Which of 11 films with (11-20) faces that contain sulfur has an ionisation energy of 6.030 eV, within 0.060 eV? To find out, we calculate the ionisation energy for one candidate after another with PBEsol in VASP.

Earlier calculations already give the mean nearest-neighbour distance of each candidate, as listed in the table below.

| candidate | crystal structure | film | mean nearest-neighbour distance (Å) |
|---|---|---|---|
| Li2In2SeS3(11-20) | – | 8 Å, Se at the surface | 2.477 |
| ZrHgS3(11-20) | R-3c | 13.2 Å | 2.417 |
| MgZnCd2S4(11-20) | P3m1 | 10.0 Å | 2.392 |
| Ge4SnTe2S3(11-20) | R3m | 6.0 Å | 2.486 |
| Ga4CdAs4S(11-20) | R3m | 6.0 Å | 2.413 |
| PbS(11-20) | P6_3mc | 4.1 Å | 2.687 |
| NaBiSeS(11-20) | R3m | 4.1 Å | 2.603 |
| MgCd3Te2S2(11-20) | R3m | 6.5 Å | 2.563 |
| Mg2ZnS3(11-20) | P-3m1 | 5.4 Å | 2.466 |
| CdS(11-20) | wurtzite | 10.3 Å | 2.484 |
| CsLuS2(11-20) | P6_3/mmc | 9.9 Å | 2.773 |

Since earlier results for films with (11-20) faces that contain sulfur show that those with a larger mean nearest-neighbour distance mostly have a lower ionisation energy, we let the mean nearest-neighbour distance guide which candidate comes next.

For Ge4SnTe2S3(11-20), the first candidate, the calculation yields 4.705 eV.

Below target. The next choice is MgZnCd2S4(11-20), with a smaller mean nearest-neighbour distance of 2.392 Å. Its result is 6.028 eV.

That matches the target of 6.030 eV closely enough, and this crystal is the one the search was after.